## Matching a wanted band gap within crystals of space group Amm2 that contain oxygen

rev-vdW-DF2 calculations in VASP 6.6.1, one candidate at a time, seek a band gap of 1.922 eV (within 0.050 eV) among 9 crystals of space group Amm2 that contain oxygen. For each candidate, the mean nearest-neighbour distance from earlier calculations is as follows.

```
candidate	mean nearest-neighbour distance (Å)
Ba3PbO4	2.5361
VSn2SbO6	1.9709
CrNiO4	1.8478
MoTeO6	1.8506
MgGeO2	2.0005
CrWO6	1.7211
TaSn2SbO6	2.0460
ReWO6	1.8191
NbSn2SbO6	2.0364
```

Earlier results for crystals of space group Amm2 that contain oxygen show that a larger mean nearest-neighbour distance mostly goes with a larger band gap. This guides the choice among the candidates. First candidate: MoTeO6, giving 0.000 eV. Too low, hence a larger mean nearest-neighbour distance. Ba3PbO4, at 2.5361 Å, gives 1.907 eV. The result is within the tolerance, and this crystal is the one sought.